For 11 crystals that contain yttrium, PET-OMat-S calculations in UPET 0.3.1 determine the maximum zone-centre phonon frequency without LO shift one crystal at a time until one matches 227 cm⁻¹ within 20 cm⁻¹. From earlier calculations, the volume per atom of every candidate is known:

```json
[
  {"candidate": "YGaAu (P6_3/mmc)", "volume per atom (Å³)": 21.107},
  {"candidate": "Y2Sc2InN5 (C2/m)", "volume per atom (Å³)": 13.130},
  {"candidate": "BaY2PdO5 (Immm)", "volume per atom (Å³)": 14.948},
  {"candidate": "Y2Sc4GaN7 (R3m)", "volume per atom (Å³)": 12.170},
  {"candidate": "Y2AlGaPt8 (Cmmm)", "volume per atom (Å³)": 17.984},
  {"candidate": "Y2GaBN4 (P3m1)", "volume per atom (Å³)": 14.073},
  {"candidate": "YFeNiSi2 (I-4m2)", "volume per atom (Å³)": 14.798},
  {"candidate": "Y6ScInN8 (C2/m)", "volume per atom (Å³)": 14.111},
  {"candidate": "Y3GaN4 (P-43m)", "volume per atom (Å³)": 16.615},
  {"candidate": "YSc4AlN6 (Cm)", "volume per atom (Å³)": 11.594},
  {"candidate": "YSc2InN4 (I4/mmm)", "volume per atom (Å³)": 12.787}
]
```

Earlier results for crystals that contain yttrium show that those with a larger volume per atom mostly have a lower maximum zone-centre phonon frequency without LO shift. This guides the choice among the candidates.

We start with YFeNiSi2, whose maximum zone-centre phonon frequency without LO shift comes out as 407 cm⁻¹. To bring the value down, the next candidate is Y2AlGaPt8, with a larger volume per atom of 17.984 Å³. It gives 340 cm⁻¹. The result exceeds the target. We pick YGaAu, with a larger volume per atom of 21.107 Å³, and obtain 191 cm⁻¹. After three runs, the search stops with no crystal found. The results and the search rule place the volume per atom of the wanted crystal between 17.984 Å³ and 21.107 Å³. No untried candidate lies in this interval. The nearest value comes from YGaAu, with 191 cm⁻¹.